Screening crystals that contain carbon for a wanted elastic constant C12

We are looking for a crystal among 11 crystals that contain carbon with an elastic constant C12 of 114.1 GPa, give or take 4.0 GPa. Each candidate is calculated in turn with MACE-MPA-0 in MACE 0.3.16. We start from the formation energy of the candidates, which earlier calculations have already provided.

```
candidate   structure  formation energy (eV/atom)
MgTi6AlC2      P4/mmm                      -0.477
Hf3TaC4         Pm-3m                      -0.955
HfTaNbC3         P3m1                      -0.775
VGaC2             R3m                       0.286
TiVC             P3m1                      -0.557
Si6SnC            R3m                       0.233
Ti3Nb2C2N3        R3m                      -1.173
Hf2NbSiC4        P3m1                      -0.095
TiTaMoC3         P3m1                      -0.521
ZrSi4C5           R3m                      -0.093
Ta8C5            R-3m                      -0.606
```

In earlier results for crystals that contain carbon, the crystals with a lower elastic constant C12 were mostly the ones with a higher formation energy, so we use the formation energy to guide the search. First up is Ta8C5, with an elastic constant C12 of 188.5 GPa. To bring the value down, we choose a crystal with a higher formation energy, namely Si6SnC (0.233 eV/atom). The result is 46.8 GPa. A linear estimate based on the last two results lands at a formation energy of about -0.165 eV/atom. The nearest remaining candidate, Hf2NbSiC4 (-0.095 eV/atom), gives 113.7 GPa. This is close enough to the target of 114.1 GPa, so the search ends with this crystal after three runs.